Crystals that contain barium with a given maximum zone-centre phonon frequency without LO shift

This entry searches 9 crystals that contain barium for a maximum zone-centre phonon frequency without LO shift of 223.2 cm⁻¹ within 20.0 cm⁻¹. Each candidate is calculated in turn with PBEsol+D3 in SIESTA.

The following values of volume per atom come from earlier calculations on the candidates.

| candidate | volume per atom (Å³) |
|---|---|
| Ba2GeO4 (I4/mmm) | 14.669 |
| BaBr2 (Pnma) | 32.484 |
| BaNa3LuSe4 (P-43m) | 31.471 |
| BaIF (P4/nmm) | 27.323 |
| BaSrO4 (Cmmm) | 14.891 |
| BaBrF (P4/nmm) | 24.154 |
| BaClF (P4/nmm) | 22.312 |
| BaF2 (fluorite) | 19.224 |
| BaI2 (Pnma) | 40.127 |

Within crystals that contain barium, earlier data link a larger volume per atom with a lower maximum zone-centre phonon frequency without LO shift in most cases. This guides the choice, and the rule is not applied beyond crystals that contain barium.

1. The search begins with BaI2, whose maximum zone-centre phonon frequency without LO shift comes out at 116.4 cm⁻¹.
2. Too low: the search moves to a smaller volume per atom, choosing BaBr2 (32.484 Å³). The result is 141.1 cm⁻¹.
3. Below target, so a smaller volume per atom is needed. BaNa3LuSe4, at 31.471 Å³, gives 232.4 cm⁻¹.

This crystal is the one that was looked for. No further candidates are checked.